Share of Sn replaced by Zr required for a target lattice parameter a in Sn3PbO8 (Cmmm)

The question here is at which share of Sn replaced by Zr the lattice parameter a of Sn3PbO8 (Cmmm) reaches 6.9976 Å, within 0.0070 Å. Calculations with SevenNet-0+D3(BJ) in SevenNet 0.13.0 are used to answer it. The available settings are limited to 0, 33.3, 66.7 and 100 %, and no runs are possible between or beyond them.

Starting at 0 %, the calculation gives 6.8596 Å. The starting setting sat at the edge of what is available, and the value it produced is too low. That leaves only settings on one side. Running 66.7 % next gives 6.9226 Å. That step was in the right direction but too short. We go further, to 100 %, which gives 6.9938 Å. That result is close enough to 6.9976 Å, and the search stops.